# Biaxial strain in the (001) plane needed for a given minimum direct gap in NaLiCu2Se2 (Immm)

We search for the biaxial strain in the (001) plane that brings the minimum direct gap of NaLiCu2Se2 (Immm) to 0.93 eV. The tolerance is 0.01 eV. All runs use PBE in CP2K 2026.2. All structures come from an earlier relaxation with PBEsol. The settings available for runs are -2, -1, 0, +1 and +2 %, and no others.

We start at 0 %. The result is 0.87 eV.

Too low so far. To find the direction, we try -2 %. The result is 0.81 eV.

The last two runs, joined by a straight line, hit the target near +2.0 %. The closest available setting is +2 %, which gives 0.93 eV.

This result meets the target. The search stops after three runs.

The table below lists all runs in the order they were made.

| strain (%) | minimum direct gap (eV) |
|---|---|
| 0 | 0.87 |
| -2 | 0.81 |
| 2 | 0.93 |